Adjustment of isotropic strain to reach the required energy above the undeformed crystal of TiO2 (rutile)

This memo records a search for the isotropic strain at which TiO2 (rutile) has an energy above the undeformed crystal of 46 meV/atom, within 3 meV/atom, using LDA in the unnamed code. Calculations can be carried out for -3, -2.4, -1.8, -1.2 and −0.6 % only, and at no other setting.

A first calculation at −3 % returns 71 meV/atom. Status: too high. Because the energy rises as the crystal is deformed further, the search moves to −2.4 %, which yields 44 meV/atom. This satisfies the tolerance, so no further runs are needed. Total: two runs.